Finding the biaxial strain in the (0001) plane that gives Si3GeO8 (P321) a chosen density

For Si3GeO8 (P321), a density of 2.34 g/cm³ is targeted, with a tolerance of 0.01 g/cm³. The biaxial strain in the (0001) plane is varied, and each setting is calculated with PBEsol in VASP. Each calculation must use one of the settings -2, -1, 0, +1 and +2 %. Settings outside this list are not available.

The first run, at 0 %, gives 2.42 g/cm³. It is known that stretching a crystal usually lowers its density. With the current value too high, this fixes the side on which the next setting lies. The run at +1 % gave 2.37 g/cm³. Following a straight line through the two latest results, the target should lie near +1.6 %. The run is made at +2 % and yields 2.33 g/cm³. This result lies within the tolerance, so the search ends here.